The aim is to find the biaxial strain in the (100) plane at which Ga2InN3 (Cm) has an in-plane stress of 3.004 GPa, to within 0.500 GPa. Calculations were performed with PBE using VASP. The search is restricted to the computed settings, namely -2, -1, +1 and +2 %.

At +2 %, the initial calculation yields 5.217 GPa.
As more stretching needs more tensile stress, and the value obtained so far was too high, the search continued with +1 %. The result was 2.679 GPa.
As the result falls within the tolerance, the search is complete.
An interpolation between the runs places the exact value of 3.004 GPa near +1.13 %.